**Pressure as a means of setting the volume per atom of In2AgAu6Pd (P3m1)**

This study seeks the pressure that brings the volume per atom of In2AgAu6Pd (P3m1) to 20.347 Å³, within 0.040 Å³, by means of SevenNet-l3i5 calculations with SevenNet. Calculations could be carried out only at 0, 1, 2 and 4 GPa.

At 0 GPa, the first result is 20.793 Å³. The current value is too high. As pressure lowers the volume per atom, the appropriate next setting is 2 GPa, for which the calculation returned 20.373 Å³. With this result inside the tolerance, the search is complete after two runs in total.